Crystals that contain caesium and the search for a wanted maximum zone-centre phonon frequency without LO shift

Using PBEsol in VASP, we calculate the maximum zone-centre phonon frequency without LO shift of 13 crystals that contain caesium one after the other until one reaches 330 cm⁻¹ within 9 cm⁻¹. For each candidate, the volume per atom is already known from previous calculations. The table collects these values.

| candidate | structure | volume per atom (Å³) |
|---|---|---|
| Cs2Se3 | Cmc2_1 | 35.978 |
| CsAg2PS4 | I-42m | 23.321 |
| Cs2PbCl6 | Fm-3m | 31.443 |
| CsAu3S2 | P-3m1 | 28.534 |
| Cs2NaScBr6 | Fm-3m | 33.156 |
| CsTiTlCl6 | P3m1 | 27.779 |
| CsPbIBrCl | Pmmm | 41.451 |
| Cs3RbF4 | Im-3m | 22.236 |
| Cs2SrSnCl6 | P4/mmm | 34.678 |
| Cs2AgSbCl6 | Fm-3m | 29.492 |
| CsInS2 | I4/mcm | 29.306 |
| CsICl2 | R-3m | 34.335 |
| CsMgCl3 | P6_3/mmc | 27.557 |

The choice of the next candidate follows a trend seen in earlier results for crystals that contain caesium: a larger volume per atom mostly comes with a lower maximum zone-centre phonon frequency without LO shift.

A first calculation, for CsICl2, returns 264 cm⁻¹. We are below the target and move to Cs2PbCl6, whose volume per atom of 31.443 Å³ is smaller. This gives 263 cm⁻¹. Against the rule of thumb, the result for Cs2PbCl6 moves away from the target. The volume per atom is thus only part of the picture, and we go on. We are below the target and move to CsTiTlCl6, whose volume per atom of 27.779 Å³ is smaller. This gives 329 cm⁻¹. Here the result agrees with the target of 330 cm⁻¹, which identifies this crystal as the one sought.